Among 9 crystals that contain aluminium, I looked for one with a band gap of 3.316 eV, within 0.100 eV, calculating one at a time with PBEsol in Quantum ESPRESSO.

Earlier calculations already give the mean nearest-neighbour distance of every candidate, listed below.

\begin{tabular}{lrr}
\hline
candidate & structure & mean nearest-neighbour distance (Å) \\
\hline
ScTaNbAlO8 & P2 & 1.9167 \\
LiAl2Pt & Heusler & 2.6125 \\
LiAl2AgPd4 & R-3m & 2.5619 \\
YAlInN3 & P2\_1 & 1.9972 \\
AlB3P4 & P-4m2 & 2.0288 \\
AlPb2SbO6 & P4/mmm & 2.0871 \\
AlCdHgPd & Pm & 2.6393 \\
AlInAs2 & I-42d & 2.5032 \\
SrAl2B2S7 & R32 & 1.9894 \\
\hline
\end{tabular}

Among crystals that contain aluminium, a larger mean nearest-neighbour distance has mostly gone with a smaller band gap in earlier results. That steered which candidate I picked next. First up was YAlInN3, with a result of 2.016 eV. Since the result was too low, I moved to a crystal with a smaller mean nearest-neighbour distance, ScTaNbAlO8 (1.9167 Å), and got 3.324 eV. That puts it within the tolerance, so I stopped the search with this crystal.